Finding the share of Al replaced by B that gives AlP (zinc blende) the density we want

We run the unnamed code with r2SCAN on AlP (zinc blende) and change the share of Al replaced by B until the density lands on 2.74 g/cm³, within 0.03 g/cm³. We can only run calculations at 0, 25, 50, 75 and 100 %, so those are the settings we have to work with.

Running first at 100 %, we get 2.97 g/cm³.

Starting at an end of the range, we get a value that is too high. That leaves one direction to search in. 50 % comes next and gives 2.61 g/cm³.

A straight line through our last two results says about 68 %. We pick 75 %, the setting nearest to it, and get 2.75 g/cm³.

At 75 % we get 2.75 g/cm³, which meets the target of 2.74 g/cm³, after three runs in all.